For NbCr2 (cubic Laves), the aim was to find the share of Cr replaced by Mo at which the longitudinal speed of sound reaches 5.882 km/s, to within 0.030 km/s. The calculations were made with PET-OMat-S in UPET. The calculations can only be carried out at 25, 50, 75 and 100 %, so the answer is limited to these settings.

I began at 100 %, which gave 5.287 km/s. 50 % was tried next, because the first run, made at the end of the range of settings, gave a value that was too low and left candidates on one side only. It gave 5.708 km/s. A linear estimate based on the last two runs gives about 29 %, so I took the nearest available setting, 25 %. It gave 5.864 km/s. As this is within the tolerance, no further runs were needed. The search took three runs in total.